To determine the thickness of a film with (100) faces at which SiC (C2/m) attains a mean nearest-neighbour distance of 1.683 Å, within 0.003 Å, a series of r2SCAN+D3(BJ) calculations was carried out in the unnamed plane-wave code. Only the settings 5, 10, 14.9 and 19.9 Å can be examined, as the runs are restricted to these values.

The first calculation, at 14.9 Å, gives 1.727 Å. Since the value exceeds the target and one run gives no indication of direction, the next calculation is placed at 19.9 Å, yielding 1.734 Å. A step in the opposite direction, to 10 Å, yields 1.719 Å. Since the change was in the right direction but too small, a run at 5 Å follows, which gives 1.684 Å. That result falls within the tolerance, which brought the search to an end.